The task is to find which of 15 crystals that contain bismuth has a minimum direct gap of 4.70 eV, within 0.10 eV. We calculate the minimum direct gap for one candidate at a time with r2SCAN in the unnamed plane-wave code. From earlier calculations we already know the mean nearest-neighbour distance of every candidate. The values are collected here:

```
candidate,mean nearest-neighbour distance (Å)
Cs2InBiBr6 (Fm-3m),3.1446
AlBiO3 (I4/mcm),2.0126
NbBiO4 (P2/c),1.9952
Ca2TaBiO6 (Pmm2),2.0480
CaZnBiF (P4/nmm),2.5953
InBiO3 (R3c),2.1511
SrBiIO2 (Cmcm),2.5409
BaBiAsO6 (P312),1.9776
Bi4AsIO4 (C2/m),2.4228
Bi4TeSO4 (Cmmm),2.5260
YAl2BiO6 (R32),1.9812
Ca4BiSbO (I4mm),2.7120
Ca4Bi2O (I4/mmm),2.7110
LaGa2BiO6 (P-3m1),2.0118
BiPO4 (Cmcm),1.6808
```

We can use a trend from earlier results here. For crystals that contain bismuth, those with a larger mean nearest-neighbour distance mostly have a smaller minimum direct gap.

1. The search begins with BaBiAsO6. Its minimum direct gap is 2.30 eV.
2. We are below the target. The next crystal, BiPO4, has a smaller mean nearest-neighbour distance (1.6808 Å) and gives 4.65 eV.

This is the crystal we were looking for, so the search stops here.